Finding the pressure that gives MgSiN2 (I-42d) a chosen lattice parameter a

The target is a lattice parameter a of 4.552 Å for MgSiN2 (I-42d), within 0.002 Å, and the variable to adjust is the pressure. Each run was a calculation with LAK in VASP. Because the available runs cover just 0, 2.5, 5 and 7.5 GPa, the question can only be answered to the resolution of these settings.

The first run, at 0 GPa, gives 4.581 Å. It is known that pressure usually shortens the lattice parameters. As the result up to this point was too high, this pointed towards 2.5 GPa, which gave 4.565 Å.

A linear estimate from the last two runs puts the target at roughly 4.5 GPa, so the next run was at 5 GPa, the closest setting available. It gives 4.551 Å. This is close enough to 4.552 Å to meet the tolerance, and so the search ended.